Electron affinity of CdTe (zinc blende) as a function of thickness of a film with (110) faces, and where it meets the target

The question here is at which thickness of a film with (110) faces the electron affinity of CdTe (zinc blende) reaches 3.38 eV, within 0.03 eV. I answered it with PBEsol calculations in VASP. Keep in mind that we can run it at 4.6, 6.9, 9.1 and 11.4 Å, and at no other setting.

I started at 11.4 Å, which gave 3.95 eV. Next comes 9.1 Å, with a result of 3.86 eV. The reason for this choice is that the first run, at an end of the available settings, gave a value that was too high, which leaves only one side open. The direction was right, but the step was too small. The next run, at 6.9 Å, gave 3.75 eV. The result moved towards the target but didn't reach it, so I went on to 4.6 Å, which gave 3.40 eV. That meets the target within the tolerance, so there was no need to go further. In all, the search used four runs.